The question addressed by these MACE-MPA-0 calculations in MACE is at which pressure the density of CaHf2PbO6 (Amm2) equals 8.9 g/cm³, within a tolerance of 0.1 g/cm³. Runs can be performed at 0, 2.5, 5 and 10 GPa, and at no settings in between.

At 2.5 GPa, the first calculation gives a value of 8.5 g/cm³.

At this point the result is too low. It is known that pressure raises the density. This points the search toward 5 GPa, where the value is 8.7 g/cm³.

The result moved toward the target without reaching it, and we continue to 10 GPa, which yields 8.9 g/cm³.

That value is close enough to the target of 8.9 g/cm³, and no further runs are needed.